Which of 9 crystals of four elements reaches a density of 6.013 g/cm³ within 0.100 g/cm³? We answer this by calculating each candidate in turn with rev-vdW-DF2 in VASP.

The following table lists the mean atomic mass, known beforehand for every candidate.

```
candidate,mean atomic mass (u)
W4Te3Se2S3 (Pm),114
LiAgReI6 (R3),118
CdSiAsI (P3m1),86
Al2CuGeTe5 (P3m1),92
HfPtMoSe6 (R3),105
Ti2VTe2S4 (C2/m),59
MoSnSe2S2 (Cm),73
GePbI2Br2 (R-3m),116
SnPbTeS (Pmn2_1),121
```

Earlier work on crystals of four elements shows the density mostly rising together with the mean atomic mass, so candidates with a higher mean atomic mass are expected to have a higher density.

1. The first candidate is GePbI2Br2, and its density comes out as 5.410 g/cm³.
2. The result falls short of the target. We therefore pick SnPbTeS, whose mean atomic mass is higher at 121 u, and obtain 6.823 g/cm³.
3. From a linear estimate, the target lies at a mean atomic mass of about 118 u. Among the candidates left, LiAgReI6 is closest with 118 u, giving 6.025 g/cm³.

That matches the target of 6.013 g/cm³, and the search stops after three runs.